# Among films with (11-20) faces that contain silicon, a crystal with the wanted density of states near the Fermi level

Which of 14 films with (11-20) faces that contain silicon has a density of states near the Fermi level of 0.355 states/eV per atom, within 0.020 states/eV per atom? The density of states near the Fermi level is calculated with PBEsol in the unnamed code, one candidate at a time.

For each candidate, the mean nearest-neighbour distance is already known from earlier calculations and is given below.

| candidate | crystal structure | film | mean nearest-neighbour distance (Å) |
|---|---|---|---|
| LaAlSi2(11-20) | P-3m1 | 10.4 Å | 2.60 |
| ZnSiSb2(11-20) | R3m | 10.7 Å | 2.55 |
| TaSi2(11-20) | P6_222 | 4.0 Å | 2.53 |
| NbWSi2C4(11-20) | P3m1 | 7.8 Å | 1.90 |
| Fe2Si(11-20) | P-3m1 | 5.8 Å | 2.35 |
| Si3GeSnC3(11-20) | R3m | 5.0 Å | 1.93 |
| TaSi3C4(11-20) | P3m1 | 7.9 Å | 1.86 |
| BaSi2(11-20) | P6/mmm | 4.1 Å | 2.68 |
| Si6GeC(11-20) | R3m | 7.4 Å | 2.17 |
| Ti2CoNi2Si4(11-20) | P3m1 | 3.8 Å | 2.26 |
| SiSn2Pb(11-20) | R3m | 6.7 Å | 2.72 |
| TiNiSi4(11-20) | R-3m | 9.1 Å | 2.33 |
| Si5C3(11-20) | P3m1 | 6.3 Å | 1.82 |
| Si9C(11-20) | R3m | 5.5 Å | 2.21 |

The search is guided by earlier results for films with (11-20) faces that contain silicon, in which those with a larger mean nearest-neighbour distance mostly also have a higher density of states near the Fermi level.

For the first candidate, BaSi2(11-20), the calculated density of states near the Fermi level is 0.474 states/eV per atom.

The result lies above the target. The next candidate therefore has a smaller mean nearest-neighbour distance: ZnSiSb2(11-20), at 2.55 Å, which gives 0.268 states/eV per atom.

The last two results, joined by a straight line, point to a mean nearest-neighbour distance of about 2.60 Å. Running LaAlSi2(11-20) (2.60 Å), the nearest remaining, gives 0.356 states/eV per atom.

The search ends here, as this crystal is the one that was looked for.